For CdRh2Pb3 (Fmm2), the share of Pb replaced by Ge giving a formation energy of -0.2321 eV/atom (within 0.0080 eV/atom) is determined by PBE calculations in Quantum ESPRESSO. The available settings are limited to 0, 33.3, 66.7 and 100 %.

A first run at 0 % gives -0.0709 eV/atom. With the value of the first run too high at the extreme setting, the search can proceed in one direction only. It continues with 66.7 %, giving -0.1337 eV/atom. Continuing in the same direction, a run at 100 % gives -0.2324 eV/atom. This satisfies the target within tolerance, and the search ends.